Search for Cs2GeCl6 (Fm-3m): at what thickness of a film with (111) faces is the minimum direct gap equal to 3.59 eV, within 0.02 eV? Each run is an HSE06@PBE calculation in GPAW. The crystal structures come from an earlier relaxation with LDA. Runs are available only at 5.7, 11.4, 17.1 and 22.8 Å.

Run 1 at 5.7 Å gives 3.80 eV. The first run used the setting at the end of the range, and its value was too high. Only settings on one side remain. The next run uses 17.1 Å and gives 3.49 eV. The target lies between the results at 5.7 Å and 17.1 Å. So the next run is at 11.4 Å, between them. It gives 3.58 eV. This is within the tolerance. The search ends.